Here is a search problem. For Be4TeO7 (F-43m), at which biaxial strain in the (111) plane does the volume per atom come to 9.32 Å³ within 0.01 Å³? The runs use PET-OMAD-S in UPET. For this exercise, a calculation can be done at -1.5, -1, -0.5 and 0 %, but not in between or beyond these values.

The first run, at 0 %, gives 9.39 Å³. With the result too high, we use a piece of physics: stretching a crystal usually gives it more volume. That puts the next setting at −1 %, and the calculation gives 9.25 Å³. The last two runs define a straight line that meets the target at around −0.50 %. At −0.5 %, the closest setting, we get 9.32 Å³. The result falls within the tolerance, so the search is finished after three runs.